## Adjustment of strain along [001] under uniaxial stress to reach a set mean nearest-neighbour distance for Ta2O5 (Cmmm)

This search determined the strain along [001] under uniaxial stress at which the mean nearest-neighbour distance of Ta2O5 (Cmmm) equalled 1.933 Å within 0.001 Å, using PBE in VASP. At no setting other than -2.4, -1.6, -0.8 and 0 % was a run possible.

At 0 %, the starting point, the result was 1.949 Å. The result up to this point was too high. Because stretching a crystal usually moves its atoms apart, the setting was changed to −1.6 %. This gave 1.941 Å.

Since the previous step had not gone far enough, the next run went on to −2.4 %. It gave 1.933 Å. This lay within the tolerance, and no further settings were tried.